Change in volume per atom of Ru (hcp) as a function of pressure

At which pressure does Ru (hcp) reach a change in volume per atom of -1.8 %, within 0.1 %? This is determined by calculations with PBEsol in ABINIT 10.8.3. No runs are provided outside the set 2.5, 5, 7.5 and 10 GPa.

A first calculation at 2.5 GPa gives -0.7 %. After the first run, at a boundary setting, the value exceeded the target. The search continues on the one remaining side with 5 GPa, which yields -1.4 %.

A straight line through the last two runs reaches the target at about 6.4 GPa. The nearest available setting is 7.5 GPa, which gives -2.1 %. The target -1.8 % is bracketed but not met. The results for 5 GPa and 7.5 GPa, two neighbouring settings, both miss the tolerance. 7.5 GPa is the closer of the two, with -2.1 %. A linear fit through both results meets -1.8 % at about 6.4 GPa.